For ZrHfN2 (P-6m2), the strain normal to the plane depends on the biaxial strain in the (0001) plane. This search finds the biaxial strain in the (0001) plane that gives a strain normal to the plane of 0.857 %, within 0.080 %. The calculations are done with LDA in Quantum ESPRESSO 7.5. Runs are possible only at the following settings: -1.6, -0.8, +0.8 and +1.6 %.

Run one uses −0.8 %. It yields 0.420 %.

The value so far is too low. Since a crystal that is stretched in a plane usually gets thinner across it, the next setting is taken from the side this points to. That setting is −1.6 %. It gives 0.887 %. This meets the tolerance. The workflow ends the search.